### Finding the strain along [1-100] under uniaxial stress that sets the Fermi velocity of AlCu (WC type)

Question: at which strain along [1-100] under uniaxial stress does the Fermi velocity of AlCu (WC type) reach 8.550 ×10⁵ m/s, within 0.010 ×10⁵ m/s? We answer this with r2SCAN calculations in GPAW 26.7.0. Before these calculations, all structures had been relaxed with PBE. The list of possible settings is fixed: -1, 0, +1 and +2 %. Runs at other settings are not possible.

At +1 %, the first calculation gives 8.634 ×10⁵ m/s. The value is above the target. To find the direction, a second run is made at +2 %. The result is 8.763 ×10⁵ m/s. A straight line through the last two points hits the target near +0.3 %. Running at 0 %, the closest setting, gives 8.548 ×10⁵ m/s. This value is close enough to the target of 8.550 ×10⁵ m/s. The search took three runs.